Which of 14 crystals that contain magnesium has a band gap of 3.0 eV, within 0.2 eV? I calculate the band gap candidate by candidate with HSE06@PBE in GPAW. The geometries had been relaxed with PBE before I ran these calculations.

The mean atomic mass is already known for each candidate:

```
candidate             mean atomic mass (u)
MgCd3Se2S2 (P-42m)                    72.9
MgCdSn3Se5 (Cm)                       88.8
MgSiO3 (Pnma)                         20.1
MgSn2O3 (P2_1/m)                      51.6
Mg3CdO4 (P-4m2)                       31.2
MgZn3SeS3 (Amm2)                      49.4
Mg3CdGe4O8 (Pm)                       37.7
Mg3TeSeS (P3m1)                       51.9
MgZnTe2 (Pmc2_1)                      86.2
MgTa2O6 (P4_2/mnm)                    53.6
Y2MgTe4 (P-6m2)                      101.8
MgZn3Sn2Se3S3 (P31m)                  65.9
Mg3CdS4 (Pm-3m)                       39.2
MgZnF4 (Cmmm)                         27.6
```

Earlier results for crystals that contain magnesium show that those with a higher mean atomic mass mostly have a smaller band gap. I use this to guide the choice of the next candidate.

I start with Y2MgTe4. Its band gap comes out as 1.9 eV. The value is below the target. I move to MgCdSn3Se5, whose mean atomic mass is lower (88.8 u), and obtain 0.7 eV. For MgCdSn3Se5, the value went the wrong way, contrary to the rule of thumb, so the mean atomic mass does not decide everything. I go on. With the result below the target, I go to a lower mean atomic mass and calculate MgZn3Sn2Se3S3 (65.9 u). It gives 1.3 eV. With the result below the target, I go to a lower mean atomic mass and calculate MgZn3SeS3 (49.4 u). It gives 2.9 eV. With this crystal the target is met, and I end the search after four runs.